The question was which of 9 crystals of three elements had a volume per atom of 11.1 Å³, within 0.5 Å³. We calculated the volume per atom one candidate at a time, with r2SCAN in VASP. For each candidate, the mean atomic mass was known in advance. The table gives it.

```
candidate         structure  mean atomic mass (u)
YTaS4                  C2/c                    66
Y2InCu               P4/mmm                    89
CsCdCl3    cubic perovskite                    70
Ti5Al10Mo              P4mm                    38
Zn2PbO4                Cmmm                    57
Mg2ZnO3            P6_3/mmc                    27
IrSbSe                P2_13                   131
BaTiS3                 P3m1                    56
MnRh2O4              spinel                    46
```

For crystals of three elements, earlier data linked mean atomic mass and volume per atom. A higher mean atomic mass mostly came with a larger volume per atom. That guided which candidate we tried. A first calculation on CsCdCl3 gave a volume per atom of 29.1 Å³. Too high. The next candidate needed a lower mean atomic mass. Mg2ZnO3 had 27 u and gave 11.1 Å³. That result lay within the tolerance. This was the crystal looked for, found after two runs.